## In-plane stress of WMoS4 (P-6m2) as a function of biaxial strain in the (0001) plane

At what biaxial strain in the (0001) plane is the in-plane stress of WMoS4 (P-6m2) equal to 7.6 GPa, within 0.9 GPa? PBE+D3(BJ) calculations in GPAW 26.7.0 give the answer. The search is limited to -3, -1.5, +1.5 and +3 %, as runs at other settings are not possible.

The first run, at +1.5 %, gives 4.2 GPa. +3 % comes next, because more stretching needs more tensile stress and the value so far is too low. It gives 7.9 GPa.

This meets the target of 7.6 GPa within the tolerance, and the search ends after two runs. An interpolation between the runs gives about +2.88 % for exactly 7.6 GPa.